At what biaxial strain in the (010) plane does the volume per atom of Ti2VWO8 (C2/m) reach 11.238 Å³, within 0.009 Å³? This is determined by calculations with PET-OMat-S in UPET. Only the settings -0.5, 0, +0.5 and +1 % are available for runs.

The initial run at -0.5 % gives a value of 11.048 Å³. It is known that stretching a crystal usually gives it more volume. With the current value too low, this points to 0 % as the next setting, which gives 11.110 Å³.

From a straight line through the last two points, about +1.03 % is expected to meet the target. The nearest setting is +1 %, and it gives 11.236 Å³. The result lies within the tolerance of the target value, so the search is complete after three runs.